# Finding a crystal with a chosen maximum atomic spin moment among crystals of space group Pmmm

There are 9 crystals of space group Pmmm to choose from. We want one whose maximum atomic spin moment is 1.64 μB, within 0.06 μB, and we calculate one candidate at a time with PBE in GPAW 26.7.0. A different method, PBEsol, was used to relax the structures first.

The density of states near the Fermi level of each candidate has been calculated before. These results are collected below.

| candidate | DOS within 0.2 eV of the Fermi level (states/eV per atom) |
|---|---|
| CoIr3 | 1.064 |
| CoAg3 | 0.963 |
| MnFeCoNi | 1.336 |
| MnCoNiPt | 1.062 |
| MnNiPdPt | 0.912 |
| AlCoNiPt | 1.008 |
| FeCoNiPd | 0.687 |
| Co2NiPt | 1.067 |
| FeCoNiPt | 0.673 |

For crystals of space group Pmmm, earlier results suggest a pattern. Where the density of states near the Fermi level is higher, the maximum atomic spin moment is mostly smaller. We let this guide the search. We begin with CoIr3. Its maximum atomic spin moment comes out as 1.18 μB. Too low. To bring the value up, we move to a lower density of states near the Fermi level. The next candidate is CoAg3 with 0.963 states/eV per atom, and it gives 1.69 μB. That value is near enough to the target, and we stop here with this crystal.